Our question is which of 12 crystals of space group P-3m1 has a volume per atom equal to 32.5 Å³, within a tolerance of 0.9 Å³. We answer it by calculating one candidate at a time, with PBE in VASP. For every candidate the mean atomic mass is already known, as listed in the following table.

```
candidate  mean atomic mass (u)
Zn3BH9                    16.62
Bi2Se5                   116.12
SnPb2Se3                 128.34
Au2TeS3                  102.95
Zr4B                      75.14
K3ErC2                    51.43
MgCd2SO2                  52.20
BiTe3                    147.94
Ga3Cl2                    56.01
TiTl2Te3                 139.90
Al3Cl                     29.10
V2SiN2                    31.60
```

Within crystals of space group P-3m1, earlier results show that the volume per atom is mostly larger when the mean atomic mass is higher. This observation guides the choice that follows.

1. Our starting candidate is Ga3Cl2, whose volume per atom is found to be 25.7 Å³.
2. We are below the target, so we look for a higher mean atomic mass. The choice falls on Au2TeS3, with 102.95 u, which gives 19.9 Å³.
3. This is a step in the wrong direction, although the rule of thumb suggested otherwise. The mean atomic mass is clearly not all that counts, as the case of Au2TeS3 shows. Since the value is too low, the next candidate should have a higher mean atomic mass. We take TiTl2Te3 (139.90 u) and find 32.0 Å³.

Since the value lies within the tolerance, this is the crystal we set out to find. In total the search required three runs.